Which of the crystals that contain lanthanum comes closest to the target maximum zone-centre phonon frequency without LO shift

Using MACE-MPA-0 in MACE, we searched among 14 crystals that contain lanthanum for one whose maximum zone-centre phonon frequency without LO shift is 764 cm⁻¹, allowing a deviation of 20 cm⁻¹, and calculated the candidates one by one.

Previous calculations provide the bulk modulus for all candidates, which are summarised in the table that follows.

```json
[
  {"candidate": "La5ScO9 (R3)", "bulk modulus (GPa)": 83.49},
  {"candidate": "La3TiAl2O9 (P4/mmm)", "bulk modulus (GPa)": 199.13},
  {"candidate": "NaLaTi2O6 (Fm-3m)", "bulk modulus (GPa)": 189.59},
  {"candidate": "La2AgIrSb2 (R3m)", "bulk modulus (GPa)": 65.71},
  {"candidate": "LaFePS (P4/nmm)", "bulk modulus (GPa)": 114.16},
  {"candidate": "LaNi4Au (P-6m2)", "bulk modulus (GPa)": 122.13},
  {"candidate": "CaLa2HfO6 (P2_1/c)", "bulk modulus (GPa)": 131.32},
  {"candidate": "LaTiAl2O6 (P-3m1)", "bulk modulus (GPa)": 153.21},
  {"candidate": "LaYRu4P4 (C2/m)", "bulk modulus (GPa)": 131.75},
  {"candidate": "La4Mn3RuSi4 (Pmm2)", "bulk modulus (GPa)": 50.21},
  {"candidate": "La3Al2RuO9 (P4/mmm)", "bulk modulus (GPa)": 204.21},
  {"candidate": "LaLu2YO6 (P-3m1)", "bulk modulus (GPa)": 139.00},
  {"candidate": "LaSc2BO6 (R32)", "bulk modulus (GPa)": 115.55},
  {"candidate": "LaZnPO (R-3m)", "bulk modulus (GPa)": 103.56}
]
```

Within crystals that contain lanthanum, earlier results show the bulk modulus and the maximum zone-centre phonon frequency without LO shift rising together for the most part, with a higher bulk modulus mostly meaning a higher maximum zone-centre phonon frequency without LO shift, and this informed the order of the search. Our starting point was LaFePS, for which the calculation gave 353 cm⁻¹. As that fell short of the target, La3TiAl2O9 followed, a crystal with a higher bulk modulus (199.13 GPa), and it gave 666 cm⁻¹. With the value below the target, we moved to La3Al2RuO9, whose bulk modulus of 204.21 GPa is higher, and found 756 cm⁻¹. The search therefore stopped with this crystal as the one being looked for.